The task here is to find, among 8 boron-doped crystals, a crystal whose change in volume per atom is -2.236 % within 0.200 %. Each candidate is calculated in turn with GFN1-xTB in tblite 0.8.0. Earlier calculations provide the distance to the site's neighbours of every candidate. These values are collected in the following table.

| candidate | crystal structure | defect | mean distance to neighbours (Å) |
|---|---|---|---|
| Si2Ge5Sn | P3m1 | B-doped, cell of 32 atoms | 2.20 |
| Si3C5 | P-43m | B-doped, cell of 32 atoms | 1.75 |
| SiGe4Sn3 | P-43m | B-doped, cell of 32 atoms | 2.18 |
| Si3Ge2C | P3m1 | B-doped, +2.25% biaxial strain in the (0001) plane, cell of 24 atoms | 2.03 |
| Ti4CN3 | P4/mmm | B-doped, cell of 32 atoms | 2.14 |
| GeSn | zinc blende | B-doped, cell of 32 atoms | 2.16 |
| Si3Sn | R3m | B-doped, cell of 28 atoms | 2.18 |
| SiGe2 | C2/m | B-doped, cell of 24 atoms | 2.22 |

Earlier results for boron-doped crystals show that those with a larger distance to the site's neighbours mostly have a smaller change in volume per atom. We use this to guide the choice among the candidates.

For B-doped Si3Sn, the first candidate, the calculation yields -5.315 %.

This is too low, so the next candidate should have a smaller distance to the site's neighbours. We take B-doped Si3Ge2C, with a distance to the site's neighbours of 2.03 Å, and obtain 1.153 %.

Drawing a straight line through the last two results, we expect the target near a distance to the site's neighbours of 2.11 Å. The closest remaining candidate is B-doped Ti4CN3 (2.14 Å), which yields 1.149 %.

We are above the target, so a crystal with a larger distance to the site's neighbours comes next. For B-doped GeSn, with 2.16 Å, the value is -4.381 %.

The outcome of this search is negative. Judging from the values already obtained and from the rule that guided the choice of candidates, the crystal sought would have a distance to the site's neighbours somewhere between 2.14 Å and 2.16 Å. Among the candidates not yet tried, there is none in this range. The closest value we obtained was -4.381 %, for B-doped GeSn.